At which biaxial strain in the (001) plane does the volume per atom of Hf4CN3 (Pm-3m) come to 11.75 Å³, within 0.02 Å³? I used r2SCAN calculations in VASP 6.6.1 to find out. The answer has to come from runs at -1, -0.5, 0, +0.5 and +1 %, as I cannot run at any other setting.

I started at 0 %, which gives 11.71 Å³.
So far the value is too low. Since stretching a crystal usually gives it more volume, I moved to +1 %, which gives 11.90 Å³.
The target lies between the results at 0 % and +1 %, so I ran +0.5 %, which lies between them. It gives 11.80 Å³.
The search ends here without a match. 0 % and +0.5 % are neighbours among the available settings, and 11.75 Å³ lies between their results. Neither result is within the tolerance. Of the two, 0 % comes closest with 11.71 Å³. A linear interpolation places the target at about +0.22 %.